Choice of pressure for a target change in volume per atom in AlRh (CsCl type)

We look for the pressure at which AlRh (CsCl type) has a change in volume per atom of −3.2 %, within 0.2 %. The runs use PBEsol in Quantum ESPRESSO 7.5. The calculations are restricted to the settings 2.5, 5, 7.5 and 10 GPa.

First run: 5 GPa, result −2.2 %.

The value is too high, and the direction is not yet known. A second run at 7.5 GPa gives −3.2 %.

This meets the target −3.2 % within the tolerance. The search ends, having taken two runs.